### Target uniaxial stress for AlIn5As6 (Cm) and the strain along [100] under uniaxial stress that gets there

Runs with r2SCAN in the unnamed plane-wave code are used to pin down the strain along [100] under uniaxial stress at which the uniaxial stress of AlIn5As6 (Cm) equals -1.3 GPa, to within 0.3 GPa. For reference, the available settings are -3, -1.5, +1.5 and +3 %, and no others.

The first run, at +1.5 %, gives 1.3 GPa. Current result too high. Physically, more stretching needs more tensile stress. That points towards -3 %, which returns -2.8 GPa.

The last two runs, joined by a straight line, point to roughly -1.4 %. Running at -1.5 %, the nearest available, gives -1.4 GPa. This meets the target of -1.3 GPa to within the tolerance, and the search ends.